We look for the biaxial strain in the (0001) plane that brings the in-plane stress of GaInO3 (P6_3/mmc) to 3.94 GPa (tolerance 0.40 GPa), using PBE in VASP 6.6.1. Runs are possible only at -1.6, -0.8, +0.8 and +1.6 %.

Starting at −1.6 %, the calculation returns −4.94 GPa.

With the value too low, the search turns to −0.8 %, because more stretching needs more tensile stress. The run gives −2.34 GPa.

The last two runs, joined by a straight line, point to about +1.13 %. The next run, at +0.8 %, the nearest available setting, gives 2.13 GPa.

The linear estimate from the last two runs is about +1.45 %. We run at +1.6 %, the closest available setting, and get 4.05 GPa.

This meets the target of 3.94 GPa within the tolerance, and the search stops.